Selecting from films that contain germanium on the basis of minimum direct gap

From a pool of 10 films that contain germanium, one candidate at a time is calculated with PBE+D3(BJ) in CP2K 2026.2, with the goal of finding a minimum direct gap of 0.326 eV to within 0.040 eV.

The mean nearest-neighbour distance of each candidate, known from earlier calculations, is listed below.

| candidate | crystal structure | film | mean nearest-neighbour distance (Å) |
|---|---|---|---|
| GeSnPbC(11-20) | R3m | 4.1 Å | 2.2935 |
| Si2GeC(11-20) | R3m | 3.5 Å | 1.9358 |
| Ge3N4(0001) | P6_3/m | 6.2 Å | 1.7995 |
| Ga2SiGeO7(010) | Cm | 4.1 Å | 1.7872 |
| GeSnO4(100) | P-42_1m | 9.2 Å | 1.9197 |
| Ge3Cl(111) | – | 10 Å, H-capped, Cl at the surface | 2.3187 |
| SiGeC(010) | Imm2 | 3.4 Å | 1.9576 |
| GeO2(0001) | P3_221 | 7.6 Å | 1.7754 |
| Ge3F(111) | – | 10 Å, H-capped, F at the surface | 2.1096 |
| Ge3Br(111) | – | 10 Å, H-capped, Br at the surface | 2.3963 |

Earlier results for films that contain germanium indicate that those with a larger mean nearest-neighbour distance mostly have a smaller minimum direct gap, and this trend guides the choice of candidates. We begin with GeSnPbC(11-20), for which the minimum direct gap is 0.575 eV. As this exceeds the target, a crystal with a larger mean nearest-neighbour distance is chosen next: Ge3Br(111), with 2.3963 Å, which gives 0.199 eV. Joining the two most recent results with a straight line indicates a mean nearest-neighbour distance of roughly 2.3616 Å. Ge3Cl(111), at 2.3187 Å, is the closest remaining choice and returns 0.326 eV. Agreement with 0.326 eV is achieved within the tolerance, identifying this crystal as the one sought.